Goal: among 10 films that contain tellurium, find one with a minimum direct gap of 0.6 eV, within 0.1 eV. Minimum direct gap is calculated one candidate at a time with LDA in Quantum ESPRESSO.

Mean nearest-neighbour distance of the candidates, from earlier calculations:

```
candidate         crystal structure    film  mean nearest-neighbour distance (Å)
Zn3Hg2Te4Se(010)               Imm2   8.7 Å                                 2.58
Y2Ni2SiTe(11-20)                R3m   8.6 Å                                 2.46
Pb2TeSe(11-20)                 R-3m   4.4 Å                                 2.84
ZnCd2Te2S(010)                 Imm2   6.5 Å                                 2.54
Hg3TeS2(11-20)                 P3m1   8.5 Å                                 2.51
ZnHgTeSe(11-20)                 R3m   4.2 Å                                 2.47
CdTe(110)               zinc blende   9.1 Å                                 2.74
Cs2TeCl6(111)                 Fm-3m  17.4 Å                                 2.76
Cd2TeSe(11-20)                 P3m1   4.4 Å                                 2.58
Cd5Te4S(11-20)                  R3m   4.5 Å                                 2.63
```

For films that contain tellurium, a larger mean nearest-neighbour distance has mostly gone with a larger minimum direct gap in earlier results. That trend steers the selection.

First candidate: Cd5Te4S(11-20). Minimum direct gap: 1.9 eV. The result is above target, so Y2Ni2SiTe(11-20), with a smaller mean nearest-neighbour distance of 2.46 Å, is next. It gives 0.2 eV. A straight line through the last two results puts the target at a mean nearest-neighbour distance of about 2.50 Å. Closest remaining: Hg3TeS2(11-20) (2.51 Å), giving 0.6 eV. Target met. This crystal ends the search after three runs.